The question is which of 17 sheets that contain tungsten has an ionisation energy of 4.93 eV, within 0.10 eV. The ionisation energy is calculated one candidate at a time with rev-vdW-DF2 in VASP 6.6.1.

The table below gives the mean nearest-neighbour distance of each candidate, taken from earlier calculations.

| candidate | form | mean nearest-neighbour distance (Å) |
|---|---|---|
| WMoTe2S2 | 2 layers | 2.513 |
| WO2F2 | 3 layers | 1.822 |
| WS3 | single layer | 2.225 |
| WTeS | 2 layers | 2.534 |
| WTe2 | single layer | 2.734 |
| WBr2O2 | single layer | 2.086 |
| WMoTe4 | 2 layers | 2.731 |
| WMoTe2Se2 | 2 layers | 2.604 |
| W2TeSe3 | 2 layers | 2.575 |
| W3Se4S2 | single layer | 2.469 |
| WO2 | turned 180°, O over a hollow | 2.051 |
| WSeS | 4 layers | 2.462 |
| WCl2O2 | single layer | 1.997 |
| W2MoSe2S4 | single layer | 2.437 |
| W2SeS3 | single layer | 2.434 |
| W2TeS3 | 2 layers | 2.464 |
| WMoSe3S | 2 layers | 2.476 |

The choice of candidates follows a trend seen in earlier results for sheets that contain tungsten. In these, a larger mean nearest-neighbour distance usually comes with a lower ionisation energy. Candidate one is WS3. Its calculated ionisation energy is 5.92 eV. Too high, so we move to a larger mean nearest-neighbour distance. The candidate is W2MoSe2S4, at 2.437 Å. The calculation yields 5.75 eV. This is too high. A crystal with a larger mean nearest-neighbour distance is next: WMoTe2Se2, with 2.604 Å. It gives 5.09 eV. The value is above the target. The next candidate needs a larger mean nearest-neighbour distance. WMoTe4 has 2.731 Å and gives 4.97 eV. This matches the target of 4.93 eV within the tolerance. It is the crystal that was sought.